Finding the biaxial strain in the (001) plane that gives Si3Sn (P-4m2) a target volume per atom

We look for the biaxial strain in the (001) plane at which Si3Sn (P-4m2) has a volume per atom of 23.626 Å³, within 0.030 Å³, using PET-OMat-S calculations in UPET. Calculations are available only at the following settings: -0.75, 0, +0.75 and +1.5 %.

The search begins at 0 %, with a result of 23.815 Å³. So far the result is too high. It is known that stretching a crystal usually gives it more volume. The search therefore continues with -0.75 % and obtains 23.625 Å³. That falls within the tolerance, which ends the search. It took two runs in total.